Find the volume per atom for which the band gap of HfO2 (fluorite) is 3.88 eV, to within 0.01 eV. The band gap comes from BLYP+D4 calculations in VASP. The available settings are 10.929, 11.152, 11.375 and 11.821 Å³. There are no runs at any other setting.

At 10.929 Å³, the result is 3.94 eV. We started at one end of the settings and landed too high. So the search continues on the only side left, with 11.375 Å³, giving 3.83 eV. A straight line through the last two runs reaches the target at about 11.17 Å³. The nearest available setting is 11.152 Å³, which gives 3.89 eV. That meets the target of 3.88 eV within the tolerance, which ends the search.